We looked for a crystal with a band gap of 5.4 eV, give or take 0.2 eV, among 11 crystals that contain germanium. Candidates were calculated one by one with PBE0 in the unnamed plane-wave code. The structures used here come from an earlier relaxation with PBE.

The mean atomic mass is already known for every candidate and is listed below.

| candidate | structure | mean atomic mass (u) |
|---|---|---|
| Si4GeC5 | P3m1 | 25 |
| GeSn5N8 | Pm | 56 |
| Si5GeN8 | Pm | 23 |
| TiGeO3 | P4mm | 34 |
| HfGeO4 | P-4m2 | 53 |
| GeSnO4 | Cmmm | 43 |
| ZrGeN2 | R-3m | 48 |
| Hf5GeN8 | Pm | 77 |
| HfGeN2 | R-3m | 70 |
| SiGeO4 | Cmmm | 27 |
| GeO2 | rutile | 35 |

In earlier results for crystals that contain germanium, the ones with a higher mean atomic mass have mostly had a smaller band gap. We use this to pick the next candidate.

First up is ZrGeN2. Its band gap comes out at 1.2 eV. Since that is too low, we pick Si5GeN8, whose mean atomic mass is lower at 23 u. Its result is 6.2 eV. A linear estimate from the last two results points to a mean atomic mass of about 27 u. The closest remaining candidate is SiGeO4, at 27 u, and it gives 5.4 eV. That fits, so the search stops with this crystal.